Searching films that contain oxygen for a chosen electron affinity

Here we look for a crystal with an electron affinity of 6.2 eV, within 0.2 eV, among 10 films that contain oxygen. One candidate at a time is calculated with PBE using CP2K 2026.2. For the geometry, the structures were taken as relaxed earlier with PBEsol. From earlier calculations we already know the band gap of each candidate. The table lists them.

```
candidate        crystal structure                   film  band gap (eV)
CaLi2GeO4(100)               I-42m                  5.1 Å          3.447
MgGaInO4(11-20)                R3m                  5.0 Å          1.637
YNbO4(010)                    C2/c                 10.9 Å          3.454
TaVCdO6(010)                    Cm                  5.5 Å          1.986
BaTaSbO6(11-20)               P312                 10.7 Å          2.509
MgZr2O5(001)                  Cmcm                 10.4 Å          3.872
GaAgO2(11-20)                 P3m1                  6.3 Å          0.841
LaYO3(11-20)                  P3m1                  5.7 Å          2.543
WO3(11-20)                  P6/mmm                  8.6 Å          0.636
YGa3O6(0001)                     –  9 Å, Y at the surface          1.657
```

Here a trend helps: among films that contain oxygen, a larger band gap mostly goes with a smaller electron affinity, according to earlier results. This guides which candidate to try next.

As a first try, MgGaInO4(11-20) gives 4.2 eV. This is too low, so a crystal with a smaller band gap is taken next: WO3(11-20), with 0.636 eV. It gives 6.2 eV. This is the crystal we were looking for, so the search is finished.